### Search over biaxial strain in the (001) plane for a chosen minimum direct gap of GaAlSb2 (P-4m2)

The question is which biaxial strain in the (001) plane brings the minimum direct gap of GaAlSb2 (P-4m2) to 0.28 eV, within 0.01 eV. Each run uses LDA in CP2K. Available settings for runs: 0, +0.75, +1.5 and +2.25 %, and none in between.

The first run, at 0 %, gives 0.59 eV. The first run used the extreme setting and gave a value that is too high, so only settings on one side remain. The next is +0.75 %, which gives 0.50 eV. A straight line through the last two runs reaches the target at about +2.58 %. The nearest available setting, +2.25 %, gives 0.29 eV. That meets the target of 0.28 eV within tolerance. The search stops here, after three runs.